For ZnS (P6_3mc), we search for the biaxial strain in the (10-10) plane that gives a volume per atom of 19.26 Å³ within 0.03 Å³, calculating each setting with Stillinger-Weber in LAMMPS. Keep in mind that calculations are available only at -3.6, -2.4, -1.2 and 0 %, so the answer has to be one of these settings.

A first run at 0 % gives 19.75 Å³. So far the result is too high. Recall that stretching a crystal usually gives it more volume. Following that, we try −1.2 % next and obtain 19.57 Å³.

The linear estimate through the last two runs is about −3.3 %. At −3.6 %, the nearest setting available, the result is 19.25 Å³. The target is met within the tolerance, and the search is complete.